For Zr2WSiO8 (R3m), the strain along [0001] under uniaxial stress is sought that yields a volume per atom of 26.34 Å³, with a tolerance of 0.01 Å³. Answers are obtained from MACE-MPA-0 calculations carried out with MACE. The available runs are restricted to settings of 0, +0.75, +1.5 and +2.25 %.

An initial calculation at +2.25 % yields 26.44 Å³. The current value is too high. As stretching a crystal usually gives it more volume, the appropriate next setting is +1.5 %, for which the calculation returned 26.41 Å³. From a linear estimate through the last two points, the target is expected near −0.25 %. We therefore run at 0 %, the closest available setting, and obtain 26.34 Å³. With this result inside the tolerance, the search is complete after three runs in total.

A summary of all runs, arranged in the order in which they were made, is provided below.

| strain (%) | volume per atom (Å³) |
|---|---|
| 2.25 | 26.44 |
| 1.5 | 26.41 |
| 0 | 26.34 |